Here the target is a maximum zone-centre phonon frequency without LO shift of 481 cm⁻¹, within 20 cm⁻¹. There are 14 crystals of space group P-43m to choose from. We work through them one at a time with r2SCAN in VASP 6.6.1. We start from known values. Earlier calculations give the mean nearest-neighbour distance listed here for each candidate.

| candidate | mean nearest-neighbour distance (Å) |
|---|---|
| Al4Sb3N | 2.2506 |
| Ge5C3 | 2.0861 |
| Ga4BiP3 | 2.4329 |
| In7Au4Sb | 2.8523 |
| Ga4BiAs3 | 2.5111 |
| Hg3PbTe4 | 2.9045 |
| In4Sb3P | 2.6973 |
| Cu4ICl3 | 2.3708 |
| LaSc3N4 | 2.1678 |
| Si5Sn3 | 2.4744 |
| Cu3AsS4 | 2.2643 |
| Ga4SbP3 | 2.4163 |
| InB3N4 | 1.7110 |
| Ga4AsP3 | 2.3762 |

Earlier work on crystals of space group P-43m helps here. In those crystals, the maximum zone-centre phonon frequency without LO shift mostly falls as the mean nearest-neighbour distance rises. So we pick candidates accordingly.

1. First up is Ga4SbP3, with a result of 342 cm⁻¹.
2. A smaller mean nearest-neighbour distance should bring the value up. So we try Al4Sb3N, at 2.2506 Å. The result is 475 cm⁻¹.

The search ends here. This crystal is the one.